I wanted to find the share of N replaced by As at which GaN (wurtzite) had a lattice parameter a of 4.0048 Å, to within 0.0400 Å, and ran PET-MAD-S 1.6 calculations in UPET to find it. I was limited to runs at 0, 16.7, 66.7, 83.3 and 100 %, so no intermediate settings were tried.

I started at 83.3 %, which gave 3.8555 Å.

The result fell short of the target, and I did not yet know which way to go, so I ran 100 % next to find out. It gave 3.9959 Å. With that run inside the tolerance, the search was complete after two runs.